# The biaxial strain in the (0001) plane required for a target volume per atom in Zn2SeS (P3m1)

The aim was to find the biaxial strain in the (0001) plane for which the volume per atom of Zn2SeS (P3m1) equals 21.239 Å³ within 0.030 Å³. All runs used PBEsol in VASP 6.6.1. Calculations are available only at the following settings: 0, +0.75, +1.5 and +2.25 %.

We began at 0 %, which yields 20.802 Å³.

It is known that stretching a crystal usually gives it more volume. As the value so far was too low, the search moved to +1.5 %, where the result was 21.236 Å³. At +1.5 %, the result of 21.236 Å³ lies within the tolerance, and the search ends after two runs.